Search over pressure for the density of CuIrMo2 (Pmm2)

Target: a density of 13.648 g/cm³ for CuIrMo2 (Pmm2), to within 0.020 g/cm³. Variable: pressure. Calculations: PET-OMAD-S, UPET. Calculations are available only at 0, 2, 4, 6 and 8 GPa.

The first run, at 0 GPa, gives 13.278 g/cm³. The result is too low. The next setting, 2 GPa, was taken on the side indicated by the fact that pressure raises the density. It gave 13.376 g/cm³. A straight line through the last two results puts the target near 7.6 GPa. At 8 GPa, the nearest setting available, the value is 13.652 g/cm³. The deviation from the target 13.648 g/cm³ is within the tolerance, so the search stops here.